To find which of 12 crystals of space group F-43m has a formation energy of -1.807 eV/atom within 0.100 eV/atom, candidates are calculated singly with PBE in VASP 6.6.1. Below is the mean nearest-neighbour distance of each candidate, taken from earlier calculations.

\begin{tabular}{lr}
\hline
candidate & mean nearest-neighbour distance (Å) \\
\hline
WSiO4 & 1.674 \\
AlCd2Ag & 2.972 \\
MoTeBr & 2.715 \\
LiMgHgPd & 2.823 \\
BaPbSO6 & 1.896 \\
InBSeF4 & 1.891 \\
KLaMgMoO6 & 2.112 \\
FeCoAgPb & 2.790 \\
Cu4SiSnO8 & 1.903 \\
BaZrSnPbO6 & 2.260 \\
Li4CoF7 & 1.855 \\
CoAuPtSn & 2.790 \\
\hline
\end{tabular}

Earlier results for crystals of space group F-43m show that those with a larger mean nearest-neighbour distance mostly have a higher formation energy. This trend guided the choice of candidates. CoAuPtSn comes first and gives a formation energy of 0.068 eV/atom. With the value too high, the next candidate is BaPbSO6, with a smaller mean nearest-neighbour distance (1.896 Å). It yields -1.076 eV/atom. Too high, so the search moves to a smaller mean nearest-neighbour distance. Li4CoF7, with 1.855 Å, gives -2.549 eV/atom. Since the value is below the target, InBSeF4 is chosen for its larger mean nearest-neighbour distance of 1.891 Å. Its result is -1.888 eV/atom. This crystal meets the target of -1.807 eV/atom, so the search stops here.